The aim is a density of 5.75 g/cm³ for MgSnO3 (R3c), within 0.01 g/cm³. The strain along [0001] under uniaxial stress required is searched for with PBEsol in VASP. No settings other than -3, -2, -1 and 0 % were considered in the runs.

The first calculation, at 0 %, results in 5.67 g/cm³. It is known that stretching a crystal usually lowers its density. As the current value is too low, −2 % is run next and gives 5.72 g/cm³.

The target is estimated at about −3.2 % by a straight line through the last two points. A run at −3 %, the nearest available setting, gives 5.75 g/cm³. This result lies within the tolerance, so no further runs are made.

The table below gives every run in the order performed.

```
strain (%)	density (g/cm³)
0	5.67
-2	5.72
-3	5.75
```